The density of states near the Fermi level of films with (100) faces that contain bismuth and the closest match to a target

Among 11 films with (100) faces that contain bismuth, which one reaches a density of states near the Fermi level of 0.82 states/eV per atom within 0.02 states/eV per atom? PBEsol calculations in GPAW test one candidate at a time. Each candidate's mean nearest-neighbour distance, as found in earlier calculations, appears in the table below.

```
candidate        crystal structure                     film  mean nearest-neighbour distance (Å)
Ba2Bi(100)                  I4/mmm                    7.8 Å                                3.551
In3Bi2Sb(100)                    –   8 Å, Bi at the surface                                3.063
AuBiTe4(100)                  P2/m                   17.6 Å                                2.800
In5Bi3Sb2(100)                   –  12 Å, Sb at the surface                                3.017
BiAs(100)                     C2/m                    7.2 Å                                2.701
PtBi2(100)                  I4/mmm                    8.5 Å                                2.843
AlGa2Bi3(100)                I-4m2                    6.7 Å                                2.739
KMg3Hg2Bi3(100)                  –   7 Å, Hg at the surface                                3.055
Ti2Ge2BiSb(100)                  –   7 Å, Bi at the surface                                2.691
CuAuBi(100)                 P4/nmm                   10.5 Å                                2.690
NaYBi(100)                  I4/mmm                    9.6 Å                                3.132
```

For films with (100) faces that contain bismuth, earlier results link a larger mean nearest-neighbour distance to a higher density of states near the Fermi level in most cases. The choice of the next candidate follows this trend.

Starting with Ti2Ge2BiSb(100), the result is 0.79 states/eV per atom. This is too low, so the next candidate has a larger mean nearest-neighbour distance: AlGa2Bi3(100), at 2.739 Å. It gives 0.18 states/eV per atom. This goes against the rule of thumb: the value for AlGa2Bi3(100) lies further from the target. Other factors besides the mean nearest-neighbour distance play a part. To raise the result, a crystal with a larger mean nearest-neighbour distance is taken: Ba2Bi(100) (3.551 Å). Its result is 0.86 states/eV per atom. This is too high, so the next candidate has a smaller mean nearest-neighbour distance: NaYBi(100), at 3.132 Å. It gives 0.82 states/eV per atom. This is the crystal that was looked for, and the search stops here.